Among 11 crystals of space group Cmmm, I looked for one with a volume per atom of 17.8 Å³ (within 0.4 Å³), calculating the candidates one after another with PBE in SIESTA.

The mean atomic mass is already known for every candidate and is listed below.

| candidate | mean atomic mass (u) |
|---|---|
| FeNi2Sn3 | 88.23 |
| HfMoS4 | 67.11 |
| NbV3O8 | 31.14 |
| Nb2CN | 52.96 |
| MgFeF4 | 26.02 |
| NiCu | 61.12 |
| Zr3HfO8 | 48.35 |
| MgNiF4 | 26.50 |
| TiVO4 | 27.13 |
| Co3RuSi8 | 41.88 |
| TiGeSe4 | 72.73 |

In earlier results for crystals of space group Cmmm, those with a higher mean atomic mass have mostly had a larger volume per atom as well, and this guides the choice here.

NiCu was calculated first and gives a volume per atom of 11.3 Å³.

As the result lies below the target, the search continues with FeNi2Sn3, where the mean atomic mass is higher at 88.23 u, and obtains 17.7 Å³.

That matches the target of 17.8 Å³, and the search ends after two runs.